### Finding the shear strain between [010] and [001] that gives Sn6C5 (C2/m) the mean nearest-neighbour distance I want

Which shear strain between [010] and [001] brings the mean nearest-neighbour distance of Sn6C5 (C2/m) to 2.3300 Å, within 0.0010 Å, can be answered with PBEsol calculations in VASP 6.6.1, and that is what was done here. We can run the calculation at 0, +2.25, +4.5 and +6.75 % and at no other setting.

At 0 %, the first result is 2.3490 Å.

The first run used the setting at the very end of the range, and its result was too high, so the search continued with the settings on the only side left, beginning with +4.5 %. It gave 2.3372 Å.

A linear estimate from the last two results points to roughly +7.2 %. Running at +6.75 %, the nearest setting to that, gives 2.3295 Å.

This is close enough to the target of 2.3300 Å, and the search ends after three runs.